We searched for the strain along [001] under uniaxial stress that brought the maximum zone-centre phonon frequency without LO shift of GeO2 (P4_2/mnm) to 849.6 cm⁻¹, within 0.4 cm⁻¹, using LDA calculations performed with VASP 6.6.1. The grid of settings comprised -1, 0, +1 and +2 % only.

At 0 %, the initial calculation yielded 852.0 cm⁻¹. As the first result lay above the target and its dependence on the setting was not yet known, the next run was made at -1 %. This gave 854.6 cm⁻¹.

A linear estimate from the last two runs placed the target near +0.9 %, so the next run was made at +1 %, the closest available setting. It gave 849.4 cm⁻¹. With this result inside the tolerance, the search ended.